The biaxial strain in the (001) plane needed for a set density of HfN (rock salt)

Runs with PBE in GPAW are to find the biaxial strain in the (001) plane at which the density of HfN (rock salt) is 13.9 g/cm³, within 0.1 g/cm³. Runs are possible only at -3, -1.5, 0, +1.5 and +3 %.

The first setting, +3 %, gives 13.0 g/cm³.

Because stretching a crystal usually lowers its density and the current value is too low, 0 % is tried next. It gives 13.6 g/cm³.

By a linear estimate the target lies at about -1.5 %. Next run at -1.5 %, the nearest setting: 13.9 g/cm³.

This lies within tolerance. No further runs are needed.